## Tuning the mean nearest-neighbour distance of MgGe2PbN4 (Cm) through the pressure

Here is our question. At which pressure does the mean nearest-neighbour distance of MgGe2PbN4 (Cm) reach 1.926 Å, within 0.002 Å? We answer it with MACE-MPA-0 calculations in MACE 0.3.16. Keep in mind that only a few settings are available. They are 0, 2.5, 5, 7.5 and 10 GPa.

We begin at 0 GPa. The first run gives 1.947 Å. The current value is too high. Here the physics helps, since pressure usually brings the atoms closer together. The next setting is therefore 2.5 GPa. It gives 1.935 Å.

Draw a straight line through the last two runs. It reaches the target at about 4.4 GPa. The nearest available setting is 5 GPa, which gives 1.925 Å. This value lies within the tolerance. The search ends after three runs.